Which biaxial strain in the (001) plane brings the density of YAlGa2N4 (Pm) to 5.042 g/cm³, within 0.009 g/cm³, was established by successive PET-OMAD-S calculations with UPET 0.3.1. Only the settings -1.6, -0.8, 0, +0.8 and +1.6 % can be examined, as the runs are restricted to these values.

The first calculation, at 0 %, gives 5.138 g/cm³. It is known that stretching a crystal usually lowers its density. As the result so far was too high, the search continued with +0.8 %, yielding 5.091 g/cm³. The straight line connecting the two latest results crosses the target at about +1.63 %, and the nearest available choice, +1.6 %, gives 5.047 g/cm³. This lies within the tolerance, and the search ended there.